## Searching over biaxial strain in the (0001) plane for a target volume per atom in SiO2 (P6_222)

For SiO2 (P6_222), we look for the biaxial strain in the (0001) plane that gives a volume per atom of 14.286 Å³ (within 0.030 Å³). Calculations with Tersoff in LAMMPS will tell us. Our choice is limited to -2.4, -1.2, 0, +1.2 and +2.4 %. Any other setting is outside what we can compute.

First try: -1.2 %. This gives 14.151 Å³.

We are too low at the moment. Recall that stretching a crystal usually gives it more volume. This points us to 0 %, which gives 14.283 Å³.

That does it. The setting 0 % gives 14.283 Å³, which meets the target of 14.286 Å³, after two runs.